**Matching a target ionisation energy within films that contain tellurium**

The aim is to find which of 8 films that contain tellurium has an ionisation energy of 4.819 eV within 0.030 eV. Calculations with WC in PySCF 2.15.1 treat the candidates one after the other. The crystal structures come from a prior relaxation with PBE.

We list the band gap of all candidates, taken from earlier calculations, in the table below.

| candidate | crystal structure | film | band gap (eV) |
|---|---|---|---|
| Hg2TeSe(11-20) | P3m1 | 4.6 Å | 1.7 |
| Zn3TeSe2(110) | – | 12 Å, Te at the surface | 1.3 |
| Pb3TeSe2(010) | C2/m | 20.2 Å | 0.3 |
| Ge4SnTe4S(010) | Cm | 8.4 Å | 0.8 |
| Ge2TeS(010) | Cm | 6.0 Å | 0.8 |
| Cd2TeSe(11-20) | P3m1 | 9.1 Å | 1.5 |
| PbTe(110) | rock salt | 9.3 Å | 0.9 |
| GeSnTeS(010) | Cm | 8.4 Å | 0.8 |

For films that contain tellurium, a larger band gap mostly goes with a higher ionisation energy in earlier results. We use this trend to choose the next candidate.

The first candidate is GeSnTeS(010), whose ionisation energy comes out at 4.711 eV.

Since the result is too low, the next candidate has a larger band gap. PbTe(110) (0.9 eV) gives 4.844 eV.

This crystal fulfils the criterion, which concludes the search.